The aim is to find the strain along [010] under uniaxial stress at which the volume per atom of AlGa4As5 (Imm2) reaches 23.05 Å³ within 0.01 Å³. Each run uses r2SCAN in VASP 6.6.1. Only the settings 0, +0.75, +1.5 and +2.25 % are available for calculation.

The search starts at 0 %, which gives 22.78 Å³.

The last result was too low. The relevant physical fact is that stretching a crystal usually gives it more volume. Accordingly, +0.75 % was chosen next. This run gave 22.86 Å³.

From a straight line through the last two results, the target lies at about +2.53 %. The next run is at +2.25 % and gives 23.05 Å³.

The target is met within the tolerance. The search ends with this run.

The following table gives every run described above, in the order of execution.

<table>
<tr><th>strain (%)</th><th>volume per atom (Å³)</th></tr>
<tr><td>0</td><td>22.78</td></tr>
<tr><td>0.75</td><td>22.86</td></tr>
<tr><td>2.25</td><td>23.05</td></tr>
</table>